**Finding a match for a given ionisation energy in films with (001) faces**

This memo tracks a search over 10 films with (001) faces. Target ionisation energy: 8.1 eV, within 0.1 eV. Runs use PBEsol in SIESTA 5.4.2, one crystal at a time. From earlier calculations, the band gap of every candidate is known. It is listed below.

| candidate | crystal structure | film | band gap (eV) |
|---|---|---|---|
| Ba2TiO4(001) | I4/mmm | 20.2 Å | 1.8 |
| CsClO4(001) | F-43m | 8.1 Å | 5.6 |
| SiO2(001) | P4_12_12 | 8.8 Å | 3.7 |
| TaCuS3(001) | Pnma | 5.8 Å | 0.4 |
| GeTe(001) | rock salt | 10.7 Å | 0.5 |
| Al4GeO8(001) | C2/m | 15.1 Å | 1.9 |
| SiGeO4(001) | P2_1/c | 7.0 Å | 2.8 |
| Al2Ga2SiO8(001) | C2/m | 7.5 Å | 1.5 |
| CrO2(001) | P4_2/mnm | 5.8 Å | 0.5 |
| ZnO(001) | rock salt | 10.7 Å | 1.0 |

Guide for the choice: among films with (001) faces, a larger band gap has mostly come with a higher ionisation energy in earlier results.

TaCuS3(001) is calculated first and gives 5.5 eV. The result is below target. We move to a larger band gap and pick SiGeO4(001) (2.8 eV). Result: 7.1 eV. By a straight line through the last two results, the target lies near 4.3 eV in band gap. SiO2(001) is closest at 3.7 eV. It gives 8.2 eV. The target was 8.1 eV. This crystal meets it, so the search stops.